This section asks which strain along [11-20] under uniaxial stress gives ZrNbCN (R3m) a volume per atom of 11.642 Å³, within 0.008 Å³. Each run is a PBEsol calculation in VASP. The calculations are limited to a fixed set of settings, namely 0, +1, +2 and +3 %.

We start at 0 %, which gives 11.473 Å³. So far the value is too low. Since stretching a crystal usually gives it more volume, the next run moves to the side that this points to, with +2 %, and gives 11.584 Å³.

A straight line through the last two runs reaches the target at about +3.0 %. The nearest available setting is +3 %, which gives 11.640 Å³. The result falls within the tolerance, which completes the search in three runs.